A target volume per atom among crystals that contain zirconium

Using PBE in VASP 6.6.1, we calculate the volume per atom of 13 crystals that contain zirconium one after the other until one of them comes within 0.60 Å³ of 17.36 Å³. Each candidate's mean atomic mass is already available and is shown in the table.

\begin{tabular}{lr}
\hline
candidate & mean atomic mass (u) \\
\hline
ZrAl2N3 (P3m1) & 31.2 \\
Zr3SiO (P4/mmm) & 63.6 \\
ZrH4 (Ccce) & 19.1 \\
Li3ZrN (P1) & 25.2 \\
KZr2Cl6 (P-3m1) & 48.2 \\
ZrTiN (P4/nmm) & 51.0 \\
ZrSiO4 (I4\_1/amd) & 30.6 \\
MgZr2N4 (Cmmm) & 37.5 \\
Mg3ZrN3 (Pm-3m) & 29.5 \\
ZrWS3 (Cmmm) & 74.2 \\
Li4ZrO3 (F-43m) & 20.9 \\
ZrB3 (Cu3Au type) & 30.9 \\
ZrPd3Ge2 (Cmmm) & 92.6 \\
\hline
\end{tabular}

Earlier results for crystals that contain zirconium show that those with a higher mean atomic mass mostly also have a larger volume per atom. We used this to guide the choice of candidates.

For ZrAl2N3, the first candidate, the calculated volume per atom is 12.31 Å³. The result is below the target. We therefore pick ZrTiN, whose mean atomic mass is higher at 51.0 u, and obtain 14.19 Å³. The next candidate is chosen with a straight line through the last two results, which meets the target at a mean atomic mass of about 84.4 u. This is closest to ZrPd3Ge2 (92.6 u), which gives 17.10 Å³. This crystal therefore meets the requirement, which completes the search after three runs.